A target density of states near the Fermi level among films that contain vanadium

Calculations with PBEsol in VASP are run on one candidate at a time to find which of 12 films that contain vanadium has a density of states near the Fermi level of 1.145 states/eV per atom, within 0.030 states/eV per atom. Below is the mean nearest-neighbour distance of each candidate, taken from earlier calculations.

\begin{tabular}{lrrr}
\hline
candidate & crystal structure & film & mean nearest-neighbour distance (Å) \\
\hline
Ti2VC2N(110) & I4mm & 6.3 Å & 2.04 \\
VO2(001) & rutile & 4.2 Å & 1.80 \\
HfVNiSi2(100) & I-4m2 & 5.6 Å & 2.40 \\
VZn3(111) & Cu3Au type & 4.3 Å & 2.50 \\
V3B2(100) & P4/mbm & 8.5 Å & 2.02 \\
VC(001) & rock salt & 6.2 Å & 2.00 \\
VW2CN2(010) & Amm2 & 7.1 Å & 2.07 \\
VRuSi(110) & half-Heusler & 6.0 Å & 2.39 \\
NbVC(11-20) & P3m1 & 7.5 Å & 2.01 \\
VBe2(10-10) & P6\_3/mmc & 11.3 Å & 2.21 \\
V2RuMo(110) & Heusler & 4.2 Å & 2.42 \\
TiVO4(100) & Cmmm & 12.9 Å & 1.83 \\
\hline
\end{tabular}

For films that contain vanadium, earlier data link a larger mean nearest-neighbour distance to a higher density of states near the Fermi level in most cases, and this steers the selection.

First comes VW2CN2(010). Its density of states near the Fermi level is 0.531 states/eV per atom. As the value is below the target, VZn3(111) is chosen next for its larger mean nearest-neighbour distance of 2.50 Å. It yields 1.161 states/eV per atom. The search ends with this crystal, which meets the target after two runs.